How to search crystals of space group P-3m1 that contain hydrogen for a target density

The task is to pick, from 12 crystals of space group P-3m1 that contain hydrogen, a crystal whose density is 3.16 g/cm³, give or take 0.40 g/cm³. Each candidate is calculated in turn with PBE, using VASP 6.6.1. The table below lists the mean atomic mass of each candidate, which is already known:

```
candidate  mean atomic mass (u)
Hf3H2                     107.5
Ta3TeH2                   112.1
Sn2H3Br                    53.4
Sc3H2                      27.4
AlHF2                      16.5
Ta2H3                      73.0
Pt2H3                      78.6
ScH3Br2                    34.6
TaH4                       37.0
MgZr2H6                    23.6
In3H2                      69.3
NaH                        12.0
```

When we choose among the candidates, a pattern from earlier results helps. In crystals of space group P-3m1 that contain hydrogen, those with a higher mean atomic mass mostly also have a higher density.

First we take Ta3TeH2, for which the density is 13.54 g/cm³. The result is above the target. Moving to a lower mean atomic mass leads to ScH3Br2, whose mean atomic mass is 34.6 u. The calculation gives 4.33 g/cm³. From a straight line through the two most recent results, we aim for a mean atomic mass of about 24.8 u. The nearest candidate left is MgZr2H6, at 23.6 u, and the calculation gives 4.41 g/cm³. The result for MgZr2H6 does not follow the rule of thumb and moves away from the target. So we should not rely on the mean atomic mass alone. The search continues. Since the value exceeds the target, the next candidate should have a lower mean atomic mass. The calculation for NaH, whose mean atomic mass is 12.0 u, gives 1.40 g/cm³. A linear estimate from the last two results suggests a mean atomic mass of about 18.8 u. Among the crystals still left, AlHF2 is nearest, at 16.5 u. Its result is 3.08 g/cm³. This falls within the tolerance, so the search is complete after five runs, and this crystal is our answer.